**Search over pressure for a set volume per atom in Si5SnC4 (R3m)**

For Si5SnC4 (R3m), at which pressure does the volume per atom come to 11.370 Å³ within 0.100 Å³? This is settled by PBEsol calculations in VASP 6.6.1. The set-up allows 0, 5, 10, 15 and 20 GPa only, so any answer has to come from one of these.

We begin at 0 GPa, which gives 13.844 Å³. Current result too high. Physically, pressure lowers the volume per atom. That points towards 10 GPa, which returns 12.588 Å³. The last two runs, joined by a straight line, point to roughly 19.7 GPa. Running at 20 GPa, the nearest available, gives 11.117 Å³. Between 10 GPa and 20 GPa the value passes the target, so 15 GPa is tried next. Result: 11.410 Å³. This meets the target of 11.370 Å³ to within the tolerance, and the search ends.